Finding the biaxial strain in the (001) plane that gives ZrHfSi2O8 (I-4m2) a target mean nearest-neighbour distance

The target is a mean nearest-neighbour distance of 1.740 Å for ZrHfSi2O8 (I-4m2), within 0.001 Å. We calculate with PBEsol in GPAW to locate the biaxial strain in the (001) plane that gives it. Runs are available at 0, +1.5, +3 and +4.5 % and at no other setting.

At 0 %, the first calculation yields 1.720 Å. With the value too low, the study turns to the side that the physics favours, because stretching a crystal usually moves its atoms apart. It runs +1.5 % and obtains 1.730 Å.

The last two runs define a straight line that hits the target at about +3.0 %. We calculate at the nearest available setting, +3 %, which gives 1.740 Å. This falls inside the tolerance, and no further run is needed.